### Selecting from crystals of two elements by minimum optical phonon frequency

The task is to find, among 8 crystals of two elements, a crystal whose minimum optical phonon frequency is 92.49 cm⁻¹, within 4.00 cm⁻¹. Each candidate is calculated in turn with PET-OMat-S+D3(BJ) as implemented in UPET 0.3.1. For each candidate, the volume per atom from earlier calculations is given in the table below.

\begin{tabular}{lrr}
\hline
candidate & structure & volume per atom (Å³) \\
\hline
In2O3 & R3m & 13.72 \\
Bi2Te3 & R-3m & 33.85 \\
Al2O3 & R3m & 9.14 \\
SiSe2 & I-42d & 25.23 \\
Ga2O3 & R3m & 10.49 \\
WSe2 & P6\_3/mmc & 19.99 \\
InTe & P-6m2 & 35.21 \\
HgS & P3\_221 & 23.69 \\
\hline
\end{tabular}

In crystals of two elements, as earlier results show, those with a larger volume per atom mostly have a lower minimum optical phonon frequency. The search is directed accordingly.

The first candidate is InTe, with a minimum optical phonon frequency of 18.75 cm⁻¹. With the result below the target, we continue with HgS, whose volume per atom is smaller at 23.69 Å³. It gives 37.80 cm⁻¹. The result lies below the target. Moving to a smaller volume per atom, we calculate In2O3 (volume per atom 13.72 Å³) and find 90.21 cm⁻¹. This crystal matches the target of 92.49 cm⁻¹ within the tolerance and is the one that was looked for.